The goal is a density of 4.53 g/cm³, within 0.20 g/cm³, among 14 crystals that contain sulfur. The candidates are calculated one by one with PBEsol in VASP. The following table lists the mean atomic mass of all candidates, which is already available.

\begin{tabular}{lrr}
\hline
candidate & structure & mean atomic mass (u) \\
\hline
KNa3Ag8S6 & Cm & 64.63 \\
LuTaS4 & P-4m2 & 80.69 \\
MgZnSeS & Cc & 50.18 \\
Hf3As2S3 & P-62m & 97.69 \\
Zn4CdTeS4 & Cm & 62.98 \\
Cs2ZnSeSO6 & R3m & 48.93 \\
Pb5Se3S2 & I4/mmm & 133.70 \\
Y4P3S & Pm-3m & 60.08 \\
MgZnS2 & P3m1 & 38.45 \\
Cr2NiS4 & spinel & 41.56 \\
MgHgS2 & P6\_3mc & 72.25 \\
CdPbS2O6 & Pm & 47.97 \\
BaHf2PbS6 & P4/mmm & 89.39 \\
CdS & zinc blende & 72.23 \\
\hline
\end{tabular}

Among crystals that contain sulfur, a higher mean atomic mass has mostly gone together with a higher density in earlier results. We use this to choose the next candidate. A first calculation for CdS gives a density of 4.83 g/cm³. The target lies below this value. The next crystal should have a lower mean atomic mass, and KNa3Ag8S6, at 64.63 u, is chosen. Its result is 5.30 g/cm³. The result for KNa3Ag8S6 moved away from the target, against the rule of thumb, so the mean atomic mass is clearly not all that counts. The search continues. Because the result is too high, we choose MgZnSeS next, whose mean atomic mass of 50.18 u is lower. Its value is 3.71 g/cm³. A straight line through the last two results puts the target at a mean atomic mass of about 57.63 u. Of the remaining candidates, Y4P3S comes nearest with 60.08 u, and it gives 4.63 g/cm³. Since the result agrees with the target value, 4.53 g/cm³, within the tolerance, this is the crystal we wanted.